Selection by ionisation energy from films with (0001) faces

This entry searches 15 films with (0001) faces for an ionisation energy of 5.06 eV within 0.20 eV, calculating one candidate at a time by PBE in VASP.

The following table collects the mean nearest-neighbour distances of the candidates, taken from earlier calculations.

| candidate | crystal structure | film | mean nearest-neighbour distance (Å) |
|---|---|---|---|
| GaInO3(0001) | R-3 | 9.5 Å | 2.01 |
| CaMg2Bi2(0001) | P-3m1 | 22.8 Å | 3.00 |
| Rh2S3(0001) | R-3c | 7.9 Å | 2.28 |
| Mg3Zn2O5(0001) | – | 11 Å, Zn at the surface | 2.03 |
| InCu3O2(0001) | R-3m | 9.8 Å | 1.95 |
| Ge4F(0001) | – | 13 Å, H-capped, F at the surface | 2.19 |
| AlN(0001) | P6_3/mmc | 18.8 Å | 1.91 |
| Lu2O3(0001) | P-3m1 | 11.5 Å | 2.22 |
| TlMo3Te3(0001) | P6_3/m | 9.2 Å | 2.79 |
| Al2O3(0001) | R-3c | 4.4 Å | 1.75 |
| Li2AgP(0001) | P6_3/mmc | 7.7 Å | 2.52 |
| TiZnO3(0001) | R-3 | 9.4 Å | 1.90 |
| Ge3N4(0001) | P6_3/m | 7.8 Å | 1.81 |
| Na3Sb(0001) | P6_3/mmc | 4.8 Å | 3.07 |
| Tl6TeO6(0001) | R-3 | 11.2 Å | 2.17 |

For films with (0001) faces, earlier results show that a lower ionisation energy mostly comes with a larger mean nearest-neighbour distance. This guides my choice among the candidates. Li2AgP(0001) comes first and gives 2.08 eV. The result stays under the target, so the next candidate should have a smaller mean nearest-neighbour distance. For Al2O3(0001), with 1.75 Å, I get 5.54 eV. Drawing a straight line through the two latest results, I expect the target at a mean nearest-neighbour distance of roughly 1.86 Å. Among those left, TiZnO3(0001), at 1.90 Å, is nearest, and I obtain 6.36 eV. Contrary to the rule of thumb, TiZnO3(0001) lands further from the target. The mean nearest-neighbour distance evidently does not decide everything, and the search goes on. Since the result lies above the target, I choose a candidate with a larger mean nearest-neighbour distance. It is Rh2S3(0001) (2.28 Å), and the result is 5.11 eV. So Rh2S3(0001) is the answer, with 5.11 eV, found in four runs.